We sought the pressure at which the mean nearest-neighbour distance of Sr2VInS6 (Pmm2) reaches 2.439 Å, within 0.003 Å, using r2SCAN calculations in the unnamed plane-wave code. Runs are available at 0, 2, 4 and 8 GPa and at no other settings.

Starting at 0 GPa, we obtain 2.455 Å. Given that pressure usually brings the atoms closer together, and that the value found so far is too high, the search continues at 2 GPa. The result there is 2.438 Å.

As this falls within the tolerance, the search stops, having taken two runs in total. Interpolation between the calculated points suggests that exactly 2.439 Å corresponds to approximately 1.88 GPa.